Selecting from crystals of space group P2_1/c by band gap

The task: find one of 17 crystals of space group P2_1/c whose band gap is 1.8 eV, within 0.2 eV. We calculate candidates one by one with r2SCAN in VASP. Earlier calculations give the formation energy of each candidate. The table lists them.

\begin{tabular}{lr}
\hline
candidate & formation energy (eV/atom) \\
\hline
K2SnI6 & -1.1495 \\
TiO2 & -3.3301 \\
PdIrGe2 & -0.4324 \\
CuBO2 & -1.6915 \\
ZrHfO4 & -3.8159 \\
ZnCuS4 & -0.3506 \\
ZrSiO4 & -3.1821 \\
HfO2 & -3.9293 \\
HfSnO4 & -2.8705 \\
K2SnCl6 & -1.7084 \\
IrAs2 & -0.5740 \\
NiPtAs4 & -0.4246 \\
GeSnO4 & -1.8484 \\
Bi2O3 & -1.3169 \\
Sr2TaBiO6 & -2.6708 \\
K2TiCl6 & -2.0724 \\
TaFeO4 & -2.4779 \\
\hline
\end{tabular}

For crystals of space group P2_1/c, earlier results link the two properties: when the formation energy is higher, the band gap is mostly smaller. We choose candidates with this in mind.

PdIrGe2 goes first. It gives 0.0 eV. This is too low. So we pick a crystal with a lower formation energy: GeSnO4, with -1.8484 eV/atom. It gives 1.8 eV. That matches the target of 1.8 eV, and we stop here after two runs.